At which biaxial strain in the (100) plane does the mean nearest-neighbour distance of HfTi3O8 (Cm) come to 1.876 Å, within 0.001 Å? This is answered with calculations using PW91 in SIESTA 5.4.2. At settings other than -1.5, -1, -0.5 and 0 %, no runs could be done.

We start at 0 %, which gives 1.882 Å. Up to this point the value was too high. It is known that stretching a crystal usually moves its atoms apart, so the search moved to −0.5 % and obtained 1.879 Å. A linear estimate based on the last two runs points to about −1.00 %. We therefore run at −1 %, the closest available setting, and obtain 1.876 Å. With 1.876 Å at −1 %, the target is met after three runs.

All of these runs are collected in the following table in the order they were carried out.

| strain (%) | mean nearest-neighbour distance (Å) |
|---|---|
| 0 | 1.882 |
| −0.5 | 1.879 |
| −1 | 1.876 |